Question: which of 12 crystals that contain lanthanum has a mean nearest-neighbour distance of 2.693 Å, within 0.030 Å? The mean nearest-neighbour distance is calculated for one candidate at a time, with MACE-MPA-0 in MACE.

Already available for all candidates is the mean atomic mass:

| candidate | structure | mean atomic mass (u) |
|---|---|---|
| LaScFeBiO6 | R3 | 54.5 |
| LaRh2B2C | I4/mmm | 63.1 |
| LaYAu2O4 | P-3m1 | 85.7 |
| La3Al | P6_3/mmc | 110.9 |
| LaBiS3 | P3m1 | 88.8 |
| LaGaO3 | I4/mcm | 51.3 |
| La2TiNiO6 | Fm-3m | 48.0 |
| LaZnNi4 | P-6m2 | 73.2 |
| LaAgTeS | P2_1/c | 101.6 |
| NaLaPb2O6 | I-42m | 67.2 |
| La2MnRuSi2 | P-4m2 | 81.7 |
| La5YO9 | Cm | 61.8 |

Choice of candidate uses a trend from earlier results: among crystals that contain lanthanum, those with a higher mean atomic mass mostly have a larger mean nearest-neighbour distance.

For LaZnNi4, taken first, the mean nearest-neighbour distance is 2.544 Å. The result lies below the target. The next candidate therefore has a higher mean atomic mass: La2MnRuSi2, at 81.7 u, which gives 2.668 Å. This crystal fits the target, and the search ends after two runs.